Here the question is which of 11 crystals of space group Pm-3m that contain carbon reaches an elastic constant C44 of 112 GPa within 3 GPa, answered by calculating one candidate at a time with SevenNet-0 in SevenNet. Earlier calculations provide the formation energy of each candidate, as given in the table below.

\begin{tabular}{lr}
\hline
candidate & formation energy (eV/atom) \\
\hline
AlCo3C & -0.271 \\
Ti3VC4 & -0.792 \\
ZnCo3C & -0.060 \\
TaNb3C4 & -0.558 \\
Zr3VC4 & -0.565 \\
Ti3TaC4 & -0.898 \\
Co3PbC & 0.249 \\
TaMo3C4 & -0.104 \\
Nb3VC4 & -0.426 \\
Gd3ZnC & -0.330 \\
Ti4C3N & -1.166 \\
\hline
\end{tabular}

For crystals of space group Pm-3m that contain carbon, earlier results indicate that the elastic constant C44 is mostly lower where the formation energy is higher. This relation was used to choose candidates. The first candidate is ZnCo3C, with a calculated elastic constant C44 of 71 GPa. Since the value falls short, a candidate with a lower formation energy comes next. That is Nb3VC4 (-0.426 eV/atom), which gives 91 GPa. Next, Ti3VC4 is chosen, since its formation energy of -0.792 eV/atom lies nearest to -0.810 eV/atom, where a straight line through the last two results meets the target. It gives 119 GPa. Joining the last two results by a straight line gives an estimated formation energy of about -0.701 eV/atom, and Zr3VC4, with -0.565 eV/atom, is the closest candidate left. Its result is 114 GPa. This crystal is therefore the one sought, and the search ends here.